To find which of 11 crystals that contain niobium reached a longitudinal speed of sound of 9.597 km/s, within 0.100 km/s, candidates were calculated singly with r2SCAN in the unnamed plane-wave code.

For each candidate, the mean atomic mass was known beforehand:

| candidate | mean atomic mass (u) |
|---|---|
| TaNb2N3 (R32) | 68.1 |
| Ta4NbC5 (P-6m2) | 87.7 |
| NbO (Pm-3m) | 54.5 |
| NbWSi4 (Cmmm) | 64.8 |
| Nb2WCN2 (P3m1) | 68.3 |
| NbRe2 (CdI2 type) | 155.1 |
| Ti2TaNbC4 (P4/mmm) | 52.2 |
| Nb4W5 (P-3m1) | 143.4 |
| TiNbC2 (P4/mmm) | 41.2 |
| ZrNbSi (P3m1) | 70.7 |
| TiNb2C3 (P-3m1) | 45.0 |

This rule held for crystals that contain niobium in earlier results: those with a higher mean atomic mass mostly had a lower longitudinal speed of sound. It shaped the order of the search.

Nb2WCN2 was calculated first. Its longitudinal speed of sound came to 7.918 km/s. The result fell short, so a crystal with a lower mean atomic mass came next. TiNbC2, at 41.2 u, gave 9.545 km/s. This crystal met the target, and the search ended there.